The maximum zone-centre phonon frequency without LO shift of crystals that contain iodine: a screening study

MACE-MPA-0+D3(BJ) calculations in MACE, done one candidate at a time, are used to find which of 12 crystals that contain iodine has a maximum zone-centre phonon frequency without LO shift within 10 cm⁻¹ of 235 cm⁻¹. The mean atomic mass of each candidate is already known and is listed below.

```
candidate          mean atomic mass (u)
RbK5I6 (C2/m)                        87
GaSbI3Cl3 (P3)                       85
TiNbI8 (C2)                         116
Zn2PbI6 (R3m)                       122
NbIBrO (C2)                          79
Cu2ICl (P4mm)                        72
AgAuI2O8 (R3m)                       57
CdHgI4 (P-4m2)                      137
Zn2AsI (P3m1)                        83
Au2ICl (P4mm)                       139
Sb2SeSI2 (Pmc2_1)                   101
Bi2IBrO2 (P4mm)                     109
```

Earlier results for crystals that contain iodine show that those with a higher mean atomic mass mostly have a lower maximum zone-centre phonon frequency without LO shift, and we use this to guide the choice.

First, NbIBrO is calculated, with a result of 477 cm⁻¹. This is too high, so we move to a crystal with a higher mean atomic mass: TiNbI8, with 116 u. It gives 236 cm⁻¹. The result is within the tolerance, so this is the crystal we were looking for.